**Identifying a crystal with a given ionisation energy among films with (100) faces**

Using PBE in the unnamed code, we calculated the ionisation energy for one candidate at a time in order to find which of 11 films with (100) faces reaches 7.004 eV within 0.100 eV. Prior calculations have established the mean nearest-neighbour distance of all the candidates, and we summarise them as follows.

```
candidate,crystal structure,film,mean nearest-neighbour distance (Å)
TiVO4(100),Pmn2_1,4.4 Å,1.7660
Li3AgBrCl3(100),I4mm,7.8 Å,2.4695
BiSb2I2Br(100),P2_1,8.7 Å,2.8440
LaAgSO(100),P4/nmm,8.2 Å,2.3948
Sr2HfSnO6(100),I4/m,8.7 Å,2.1233
BaCdPF(100),P4/nmm,8.7 Å,2.5827
TiSiO4(100),Cmmm,15.7 Å,1.8050
HfO2(100),Pca2_1,13.2 Å,2.0219
SrZrTiPbO6(100),I-4,11.4 Å,2.0619
Ga2InAs3(100),Imm2,10.2 Å,2.5073
B2Te5(100),I4/m,8.0 Å,2.3469
```

The selection relied on a trend seen in earlier results for films with (100) faces, in which a larger mean nearest-neighbour distance usually accompanies a lower ionisation energy.

The first candidate, TiSiO4(100), gave an ionisation energy of 7.467 eV. To lower the value, a candidate with a larger mean nearest-neighbour distance was selected. HfO2(100), with 2.0219 Å, gave 7.005 eV. This crystal thus satisfies the target of 7.004 eV and concludes the search.